Search over share of Zn replaced by Cd for a prescribed volume per atom in Mg3ZnO4 (R-3m)

The aim is to find the share of Zn replaced by Cd at which the volume per atom of Mg3ZnO4 (R-3m) equals 9.7 Å³ to within 0.1 Å³. Calculations were performed with PBE in VASP 6.6.1. Calculations are available only at 0, 33.3, 66.7 and 100 %.

The first run, at 33.3 %, gives 10.1 Å³. Since the result exceeds the target and one run does not indicate the direction, a second calculation was made at 0 %. It yields 9.7 Å³. The deviation from the target of 9.7 Å³ is within the tolerance, and the search ends after two runs.